This brief looks for the strain along [001] under uniaxial stress at which Ga2CdTe4 (I-4) has a uniaxial stress of -0.37 GPa, to within 0.04 GPa. The calculations use PBE and are run with Quantum ESPRESSO. For reference, the available settings are -1.5, -0.75, +0.75 and +1.5 %, and no others.

A first run is made at +0.75 %. The result is 0.18 GPa.

So far the result is too high, and more stretching needs more tensile stress. The search therefore continues with -0.75 %, and the value becomes -0.18 GPa.

From the last two runs, a linear estimate gives roughly -1.54 %. The next run is at -1.5 %, the nearest available setting, with a result of -0.36 GPa.

The value is now close enough to -0.37 GPa, and the search ends after three runs.